What biaxial strain in the (001) plane brings the effective electron mass of CrMoO6 (P2_1/m) to 1.204 mₑ? We accept anything within 0.020 mₑ and find it with AM05 calculations in SIESTA. These calculations use structures that were relaxed with a different method, rev-vdW-DF2. Keep in mind that runs are possible only at -2.25, -1.5, -0.75 and 0 %, and at no other setting.

Starting at −0.75 %, we get 1.439 mₑ. That is too high, and from one run we can't tell which way to go. So we try −2.25 % as well, which gives 1.215 mₑ. We can stop here. The run at −2.25 % gives 1.215 mₑ, close enough to 1.204 mₑ, and the search took two runs.